Selecting from crystals of four elements by band gap

Exercise: search 11 crystals of four elements for a band gap of 0.625 eV. The tolerance is 0.080 eV. We calculate one candidate at a time with LDA in GPAW.

Earlier calculations provide one number per candidate, the formation energy. The table shows them.

```
candidate,structure,formation energy (eV/atom)
Mg4SiGe3N8,P1,-1.01
Al3NiPtIr,P4mm,-0.85
Li2ZnSnS4,I-42m,-0.98
LuMgAlO4,I4mm,-2.74
SiGeSn2N4,Pmc2_1,-0.45
SnPbTeS,P4/mmm,-0.33
Al3CuAs2S2,P-4m2,-0.67
BeCdTeSe,P3m1,-0.33
Cs2GePbI6,Pmc2_1,-1.26
Ca4SiI3Br,P-43m,-1.23
Hf2GeSnC2,P3m1,0.16
```

We can use a trend found in earlier results for crystals of four elements. In these crystals, the band gap is mostly smaller where the formation energy is higher. That guides our choice.

1. Step 1: calculate SnPbTeS. The result is 0.000 eV.
2. We are below the target. We therefore move to a lower formation energy. The candidate Al3CuAs2S2 has −0.67 eV/atom and gives 1.206 eV.
3. From the last two points, a straight line predicts a formation energy of roughly −0.51 eV/atom. The nearest remaining crystal is SiGeSn2N4, with −0.45 eV/atom. It yields 0.578 eV.

This is within the tolerance. So this crystal is the one we were looking for.